### Matching a target longitudinal speed of sound within crystals that contain copper

Among 14 crystals that contain copper, one with a longitudinal speed of sound of 4.800 km/s is sought. The tolerance is 0.060 km/s. Calculations use EAM in LAMMPS 22 Jul 2025 and cover one candidate per run. Known mean atomic masses of the candidates:

```
candidate          mean atomic mass (u)
Al2CoCu2 (R3m)                    48.00
NiCu6Pt (P4/mmm)                  79.38
NiCu7 (Fm-3m)                     62.94
CoCu3 (I4/mmm)                    62.39
Al12Cu3Pt (Im-3m)                 44.34
FeCu3 (P4/mmm)                    61.62
Cu2AgAu (I4/mmm)                 107.98
CoCu2Ag (P2)                      73.47
Cu2AgPt (I4/mmm)                 107.51
CoCu (R-3m)                       61.24
Ni2Cu3Au3 (P2/m)                 112.37
NiCu2Ag (P4/mmm)                  73.41
Cu7Au (P-6m2)                     80.22
CoNiCu2 (Cmmm)                    61.18
```

Guide for the search: earlier results for crystals that contain copper. In these, the longitudinal speed of sound is mostly lower where the mean atomic mass is higher.

The search starts with NiCu6Pt. The calculated longitudinal speed of sound is 4.469 km/s.

The result falls short. The search moves to a lower mean atomic mass. The candidate is NiCu2Ag, at 73.41 u. The result is 3.955 km/s.

Against expectation, NiCu2Ag moved the result away from the target. The mean atomic mass does not explain everything. Since the value is too low, Al12Cu3Pt follows. Its mean atomic mass of 44.34 u is lower. The calculation gives 5.566 km/s.

By a straight line through the last two points, the target needs a mean atomic mass of about 58.16 u. Of the remaining crystals, CoNiCu2 is closest with 61.18 u. It yields 5.154 km/s.

Since the value is too high, NiCu7 follows. Its mean atomic mass of 62.94 u is higher. The calculation gives 4.841 km/s.

This crystal is the one sought. The search ends after five runs.